Which of these 15 crystals of space group C2 has a mean nearest-neighbour distance of 2.04 Å, within 0.04 Å? We calculate the mean nearest-neighbour distance for one candidate at a time, using PET-MAD-S 1.6 in UPET. The table below lists the mean atomic mass of each candidate, which we already know.

| candidate | mean atomic mass (u) |
|---|---|
| Cd2Si2AsP3 | 56.1 |
| SiO2 | 20.0 |
| Si5Sn7 | 80.9 |
| HfTiSi3Ge | 63.9 |
| Mg10TlCd | 46.7 |
| Zn2Al3InSe8 | 68.4 |
| HgCdSe2 | 117.7 |
| Cu3AuSn4 | 107.8 |
| KLiNb2O6 | 32.8 |
| Al2B3N5 | 15.6 |
| ZrTiSi3Ge | 49.3 |
| Hf3Ge3N8 | 61.8 |
| In2Ag2Te3S | 107.5 |
| Hf6Ta2Si2GeC | 131.1 |
| HfSi2Ge3N8 | 40.3 |

For crystals of space group C2, a higher mean atomic mass mostly goes with a larger mean nearest-neighbour distance, as earlier results show. That helps us decide which candidate to try.

We start with Al2B3N5. Its mean nearest-neighbour distance comes out as 1.64 Å.

That is too low, so next we try a crystal with a higher mean atomic mass: Mg10TlCd, whose mean atomic mass is 46.7 u. It gives 3.13 Å.

Following a straight line through the two latest results, we want a mean atomic mass near 23.9 u. SiO2, with 20.0 u, is the closest one left. It gives 1.61 Å.

A straight line through the last two results puts the target at a mean atomic mass of about 27.6 u. Of the crystals left, KLiNb2O6 comes nearest, with 32.8 u, and it gives 2.02 Å.

This crystal meets the target of 2.04 Å, so no more candidates need to be checked. In total the search took four runs.